Effect of pressure on the mean nearest-neighbour distance of SiO2 (rutile)

The pressure is varied until the calculated mean nearest-neighbour distance of SiO2 (rutile) comes within 0.0004 Å of 1.7618 Å. All runs use r2SCAN in VASP. Results may be obtained at 0, 2, 4 and 8 GPa, but not at intermediate or other settings.

The first run, at 4 GPa, gives 1.7571 Å.

At this stage the result was too low. It is known that pressure usually brings the atoms closer together. Accordingly, the search moved to 0 GPa, where the calculated value was 1.7616 Å. This satisfies the tolerance. In total the search comprised two runs.